This section determines, by MACE-MPA-0 calculations in MACE, the share of Li replaced by Na for which the volume per atom of LiGaSeS (P3m1) is 18.14 Å³, within 0.10 Å³. Calculations can be carried out only at the following settings: 0, 33.3, 66.7 and 100 %.

The search begins at 66.7 %, where the result is 19.98 Å³. Since the value is too high and its dependence on the setting is not yet known, a further run is made at 0 %. It gives 18.11 Å³. This result lies within the tolerance, and the search ended. By interpolation between the calculated points, the setting for exactly 18.14 Å³ is about 1.1 %.